Finding the pressure that gives CoRuMo4 (R-3m) a wanted density of states near the Fermi level

Question: what pressure gives CoRuMo4 (R-3m) a density of states near the Fermi level of 1.374 states/eV per atom, within 0.006 states/eV per atom? Runs at several settings with PBEsol in GPAW answer it. Possible runs are restricted to the settings 0, 1.5, 3 and 6 GPa.

A first calculation at 0 GPa gives 1.409 states/eV per atom. Next run: 1.5 GPa, which gives 1.372 states/eV per atom. It was chosen because the first run used a setting at one end of the range and gave too high a value, so all remaining candidates lie on one side. Since this lies within the tolerance, the setting is accepted and the search ends.